The aim of this part is to find the thickness of a film with (110) faces at which the density of states near the Fermi level of AlPd (CsCl type) reaches 0.44 states/eV per atom, to within 0.01 states/eV per atom, using PBEsol calculations in GPAW. Only the settings 4.3, 6.5, 8.6 and 10.8 Å were available for the runs.

I started with a run at 10.8 Å, which gives 0.34 states/eV per atom. A value below the target was obtained in the first run, which used a setting at one end of the range. The search is therefore continued on the one remaining side, with 6.5 Å. The result is 0.42 states/eV per atom. Because the last step was in the right direction but too small, 4.3 Å was tried next, further along, and it gives 0.44 states/eV per atom. As this falls within the allowed deviation from 0.44 states/eV per atom, the search stopped here, having taken three runs in total.